Which of 13 crystals that contain silicon has a width of the top valence band of 2.62 eV, within 0.10 eV? We calculated the width of the top valence band one candidate at a time with PBE in the unnamed plane-wave code. Earlier calculations give the shortest interatomic distance of each candidate, listed below.

| candidate | structure | shortest distance (Å) |
|---|---|---|
| SiC | Pm-3n | 1.89 |
| Mg2Si | Fm-3m | 2.76 |
| ZnSiP2 | chalcopyrite | 2.27 |
| SiO2 | P6_222 | 1.62 |
| SiC | wurtzite | 1.89 |
| SiC | Pnma | 1.84 |
| SiO2 | P3_221 | 1.63 |
| SiC | zinc blende | 1.90 |
| SiO2 | rutile | 1.77 |
| Si3N4 | P6_3/m | 1.74 |
| SiO2 | P3_121 | 1.62 |
| SiS2 | I-42d | 2.15 |
| SiO2 | P4_12_12 | 1.62 |

The choice is guided by earlier results for crystals that contain silicon, in which a larger shortest interatomic distance mostly came with a larger width of the top valence band.

We started with SiC (wurtzite), which gives 3.85 eV. The value is above the target, and the next candidate therefore has a smaller shortest interatomic distance. For SiO2 (P6_222), with 1.62 Å, the result is 0.64 eV. The last two results, taken on a straight line, call for a shortest interatomic distance near 1.79 Å, and the best match remaining, SiO2 (rutile) with 1.77 Å, gives 2.56 eV. The result falls within the tolerance, so this is the crystal the search was looking for.